# Choosing the biaxial strain in the (0001) plane that gives MnWF6 (R-3) a wanted volume per atom

We look for the biaxial strain in the (0001) plane at which MnWF6 (R-3) has a volume per atom of 16.83 Å³. A deviation of up to 0.04 Å³ is accepted. The calculations use PET-OMat-S in UPET 0.3.1. Runs can be carried out at -1.6, -0.8, 0, +0.8 and +1.6 % and at no other settings.

We begin with a run at -0.8 %. This gives 16.46 Å³. The last value was too low. It is known that stretching a crystal usually gives it more volume. We therefore try +0.8 %. With this setting the result is 16.84 Å³. That meets the target of 16.83 Å³. No further runs are needed. Between the runs, the value would be exactly 16.83 Å³ at about +0.758 %, by interpolation.